Finding the strain along [001] under uniaxial stress that gives Na3MnPCO7 (P2_1/m) a chosen transverse strain

For Na3MnPCO7 (P2_1/m), we search for the strain along [001] under uniaxial stress that brings the transverse strain to −0.357 %, allowing a deviation of 0.080 %. All runs use MACE-MPA-0 in MACE 0.3.16. Only the following settings are available for runs: -2, -1, +1 and +2 %.

Starting at +2 %, we find −0.712 %. At this stage the value is too low. Physics helps with the next step: a crystal that is stretched in one direction usually shrinks across it. We therefore choose −1 %, which gives 0.388 %. The linear estimate from the last two runs is about +1.0 %. The nearest setting we can use is +1 %, and it yields −0.368 %. Since this is within the tolerance, the search is finished after three runs.

The following table gathers each run mentioned above, arranged in the order in which it was made.

```
strain (%),transverse strain (%)
2,-0.712
-1,0.388
1,-0.368
```